Biaxial strain in the (001) plane needed for a given density in Sn4PbTe4Se (I4/mmm)

For Sn4PbTe4Se (I4/mmm), the biaxial strain in the (001) plane is sought at which the density comes to 6.45 g/cm³ (within 0.02 g/cm³). The runs use MACE-MPA-0 in MACE. Only the settings -1, 0, +1 and +2 % are available for runs.

At 0 % the first run gives 6.56 g/cm³. So far the value is too high, and stretching a crystal usually lowers its density. Hence the next run uses +1 %. Result: 6.44 g/cm³. The result is close enough to 6.45 g/cm³, and the search is complete after two runs.